### Share of Br replaced by Cl as a control on the mean nearest-neighbour distance of Cs2CdPbBr6 (P4/mmm)

The task: find the share of Br replaced by Cl at which Cs2CdPbBr6 (P4/mmm) has a mean nearest-neighbour distance of 3.018 Å, within 0.008 Å. We calculate with SevenNet-0 in SevenNet. We restrict the search to 0, 16.7, 50, 83.3 and 100 %, since these are the only settings at which a run is possible.

We start with 100 % and obtain 2.917 Å. Our first choice is the setting at one end of the range, and the result is too low. Only one side is left to search. We continue with 83.3 %, which gives 2.949 Å. A straight line through the last two runs reaches the target at about 47 %. The nearest available setting is 50 %, which gives 2.991 Å. A linear estimate from the last two runs points to about 29 %. We run at 16.7 %, the closest setting we have, and get 3.033 Å. No available setting meets the tolerance. The target of 3.018 Å falls between 16.7 % and 50 %, of which 16.7 % comes closer with 3.033 Å. Interpolating linearly between them, we expect the target at roughly 29 %.

Here are all the runs from this section, in the order we carried them out.

| share replaced (%) | mean nearest-neighbour distance (Å) |
|---|---|
| 100 | 2.917 |
| 83.3 | 2.949 |
| 50 | 2.991 |
| 16.7 | 3.033 |